A target formation energy among crystals that contain cadmium

We're looking among 12 crystals that contain cadmium for one with a formation energy of -3.17 eV/atom, give or take 0.07 eV/atom. Each candidate is calculated with r2SCAN in VASP 6.6.1, one after the other. Earlier calculations give us the mean nearest-neighbour distance for each candidate. They are collected here:

```
candidate,mean nearest-neighbour distance (Å)
CdSnS2 (P4/mmm),2.81
KCdSb (P4/nmm),3.18
CdSnTeS (R3m),2.88
Cd3Ni (Cu3Au type),2.92
MgCd4HgSe3S3 (Cm),2.55
CsCdP (P4/nmm),3.02
Cs2Cd2I5Br (I4/mmm),3.17
CdF2 (P6_222),2.12
Sr4MgCdSi4O14 (P-4),1.80
Cd5HgSeS5 (Cm),2.56
CdGeTeS (R3m),2.69
ZnAl4CdSe8 (C2),2.42
```

Among crystals that contain cadmium, a larger mean nearest-neighbour distance has mostly gone with a higher formation energy in earlier results, so we can use the mean nearest-neighbour distance as a guide.

1. We start with CdGeTeS, and its formation energy comes out at -0.28 eV/atom.
2. The result is above the target, so we pick a crystal with a smaller mean nearest-neighbour distance, namely Sr4MgCdSi4O14 at 1.80 Å, and get -3.12 eV/atom.

This is close enough to the target of -3.17 eV/atom, so the search can stop with this crystal.